# Mg3SbP (P3m1): dependence of the band gap on pressure

Target: a band gap of 1.802 eV (tolerance 0.010 eV) for Mg3SbP (P3m1), adjusted through the pressure. Method: GLLB-SC, GPAW. The structures used in these calculations had previously been relaxed with PBEsol. Calculations are available only at 0, 2, 4 and 6 GPa.

A first run was made at 2 GPa. It gives 1.723 eV. Since the result falls short of the target and one run does not indicate the direction, a second calculation was made at 4 GPa. It yields 1.614 eV. A linear estimate based on the last two runs gives about 0.6 GPa. Of the available settings, 0 GPa is closest. It yields 1.800 eV. This meets the target within the tolerance, so the search terminates.